## Finding the biaxial strain in the (001) plane that gives ThB6 (Pm-3m) a target density

I look for the biaxial strain in the (001) plane that gives ThB6 (Pm-3m) a density of 7.02 g/cm³, within 0.02 g/cm³. Method: PBEsol, run in the unnamed plane-wave code. The available settings are -1.6, -0.8, 0, +0.8 and +1.6 %, and nothing in between.

I start at 0 %. It gives 7.23 g/cm³. So far the result is too high. I know that stretching a crystal usually lowers its density. That points to +0.8 %, and there I got 7.12 g/cm³. From a straight line through the last two runs: about +1.53 %. Next run at +1.6 %, the closest I can use. Result: 7.02 g/cm³. That meets the target of 7.02 g/cm³, and I end the search.

Below are all runs, in the order in which I ran them.

\begin{tabular}{lr}
\hline
strain (\%) & density (g/cm³) \\
\hline
0 & 7.23 \\
0.8 & 7.12 \\
1.6 & 7.02 \\
\hline
\end{tabular}